The search covers 12 crystals of space group P-4m2, of which one with a mean nearest-neighbour distance of 2.3521 Å, to within 0.0300 Å, is required. Each candidate is calculated individually with rev-vdW-DF2 in VASP.

The mean atomic mass of each candidate, already known, is listed in the following table.

```json
[
  {"candidate": "Cd6SeS5", "mean atomic mass (u)": 76.1},
  {"candidate": "Hg6SeS5", "mean atomic mass (u)": 120.2},
  {"candidate": "Cd2TeS", "mean atomic mass (u)": 96.1},
  {"candidate": "Pb2TeO", "mean atomic mass (u)": 139.5},
  {"candidate": "HfGeO4", "mean atomic mass (u)": 52.5},
  {"candidate": "SiGeO4", "mean atomic mass (u)": 27.5},
  {"candidate": "TaVO4", "mean atomic mass (u)": 49.3},
  {"candidate": "LuZnTlC2", "mean atomic mass (u)": 93.8},
  {"candidate": "Ge2SO", "mean atomic mass (u)": 48.3},
  {"candidate": "HfSnO4", "mean atomic mass (u)": 60.2},
  {"candidate": "Mg2TeS", "mean atomic mass (u)": 52.1},
  {"candidate": "Pb2SO", "mean atomic mass (u)": 115.6}
]
```

For crystals of space group P-4m2, earlier results suggest that a higher mean atomic mass usually accompanies a larger mean nearest-neighbour distance, and the candidates are chosen with this in mind.

The first candidate is HfGeO4, for which the mean nearest-neighbour distance comes out as 1.9508 Å.

To raise the result, the search moves to a higher mean atomic mass, selecting LuZnTlC2 (93.8 u). The value obtained is 2.3576 Å.

This crystal is therefore the one sought, and the search ends.